Required biaxial strain in the (001) plane for a given band gap of HfTiAl4O10 (Amm2)

For HfTiAl4O10 (Amm2) I looked for the biaxial strain in the (001) plane that gives a band gap of 3.563 eV, accepting a deviation of up to 0.005 eV. The calculations were done with r2SCAN in VASP. Only the following settings can be run: -2.4, -1.2, 0, +1.2 and +2.4 %.

My first setting was -1.2 %, which gives 3.619 eV. The value is above the target. With only one point I cannot tell which way to move, so I ran a second calculation at +1.2 %, which gives 3.566 eV. This is close enough to the target of 3.563 eV, and the search ends after two runs.